Search among crystals of space group Pm for a target effective electron mass

One candidate at a time, the effective electron mass of 8 crystals of space group Pm is calculated with PBE in CP2K 2026.2 until one comes to 0.664 mₑ, within 0.030 mₑ. The structures used here come from an earlier relaxation with rev-vdW-DF2. Earlier calculations give the minimum direct gap of each candidate:

\begin{tabular}{lr}
\hline
candidate & minimum direct gap (eV) \\
\hline
Ge8Se7S & 0.71 \\
Ge3SnSe4 & 0.82 \\
WMo3O12 & 2.18 \\
WMo3Te4Se4 & 0.91 \\
CrMo3O12 & 1.34 \\
Ge3SnO4 & 1.64 \\
Sn4Se3S & 0.74 \\
WMo3Se4S4 & 1.05 \\
\hline
\end{tabular}

Among crystals of space group Pm, a larger minimum direct gap mostly goes with a larger effective electron mass, according to earlier results. The search uses this.

For CrMo3O12, the first candidate, the effective electron mass comes out as 1.559 mₑ.

Too high. The next choice is Ge8Se7S, whose minimum direct gap is smaller at 0.71 eV. It yields 0.222 mₑ.

Linear estimate: minimum direct gap about 0.92 eV. Nearest remaining candidate: WMo3Te4Se4, at 0.91 eV. Result: 0.569 mₑ.

Joining the last two results by a straight line, the target corresponds to a minimum direct gap near 0.96 eV. Next is WMo3Se4S4, at 1.05 eV, giving 0.669 mₑ.

The target of 0.664 mₑ is met by WMo3Se4S4, at 0.669 mₑ, after four runs.